This example asks at which pressure the lattice parameter c of Ca2FeSbO6 (P2_1/m) equals 5.622 Å, to within 0.003 Å. We answer it by calculations in VASP with PBE. Calculations are available only at the following settings: 0, 1.5, 3 and 4.5 GPa.

The first run, at 0 GPa, gives 5.666 Å. The value so far is too high. Since pressure usually shortens the lattice parameters, the next setting should lie on the side this indicates, so we try 1.5 GPa. It gives 5.643 Å. From a straight line through the two most recent results, the target lies at about 2.9 GPa. So the next run is at 3 GPa, the nearest available setting. It gives 5.622 Å. This is within the tolerance of the target, so the search ends here.